This section determines the shear strain between [11-20] and [1-100] for which ZnCd3Se4 (P3m1) attains a band gap of 0.522 eV, to within 0.004 eV, using PBE calculations in VASP 6.6.1. Runs can be carried out only at 0, +1.5, +3 and +4.5 %, so the answer has to be found among these settings.

As a starting point, a run at 0 % yields 0.551 eV. With the first run at an extreme setting and its value too high, all remaining choices lay on one side. Of these, +3 % was taken next. Its result was 0.497 eV. Drawing a straight line through the last two runs places the target near +1.6 %. The closest setting that can be used is +1.5 %, and there the result is 0.524 eV. This is within the tolerance, and the search ends here after three runs.